To find a crystal with a volume per atom of 16.28 Å³ within 0.50 Å³ among 11 crystals of three elements, candidates are calculated one after another with PBE in VASP 6.6.1. The search can draw on the mean atomic mass, which is known for every candidate:

```
candidate          mean atomic mass (u)
Ru2SiAs (Heusler)                  76.3
FeCoPd2 (Cmmm)                     81.9
Fe2Co3Ni3 (P4mm)                   58.1
Y11Co4Bi9 (Cmmm)                  128.9
ScCoIr (Pnma)                      98.7
ZnAl2Ni (P2_1/m)                   44.5
Zn5SeS4 (Immm)                     53.4
LiTi2O4 (spinel)                   23.8
Sc3Co2Si3 (Cmcm)                   42.1
InAu2Sn (F-43m)                   156.9
Al2TeO6 (P-42_1m)                  30.8
```

For crystals of three elements, earlier results link a higher mean atomic mass with a larger volume per atom in most cases, which indicates where to look next.

For Fe2Co3Ni3, the first candidate, the result is 11.08 Å³. Since the result falls short of the target, the next choice is FeCoPd2, whose mean atomic mass of 81.9 u is higher. It yields 13.60 Å³. A linear estimate from the last two results places the target near a mean atomic mass of 107.2 u. The closest remaining candidate is ScCoIr (98.7 u), which yields 16.04 Å³. This is the crystal that matches 16.28 Å³, found after three runs.